Matching a target elastic constant C44 within crystals that contain tin

10 crystals that contain tin are candidates. Target elastic constant C44: 15.24 GPa, within 3.00 GPa. Each is calculated in turn with SevenNet-l3i5 in SevenNet 0.13.0. From earlier calculations, the candidates have the following mean nearest-neighbour distances.

```
candidate           mean nearest-neighbour distance (Å)
Ge3Sn3As8 (R3)                                     2.56
SiGeSn2 (R3m)                                      2.61
In2NiPdSn4 (P-3m1)                                 2.72
Ni3Cu3Sn2 (R-3m)                                   2.55
Si4SnC5 (P3m1)                                     1.91
Sc2Sn2O7 (Fd-3m)                                   2.10
Sn4TeS7 (R3m)                                      2.63
SnPb3Te3S (P4/mmm)                                 3.11
Ti2GeSnO6 (Fm-3m)                                  2.12
TiSnC2 (R-3m)                                      2.26
```

For crystals that contain tin, earlier results link a larger mean nearest-neighbour distance mostly to a lower elastic constant C44, which guides the next choice. The first candidate, SiGeSn2, gives 18.87 GPa. To bring the result down, Sn4TeS7 was tried, having a larger mean nearest-neighbour distance of 2.63 Å. It gives 15.32 GPa. This crystal meets the target of 15.24 GPa within tolerance. Search ends.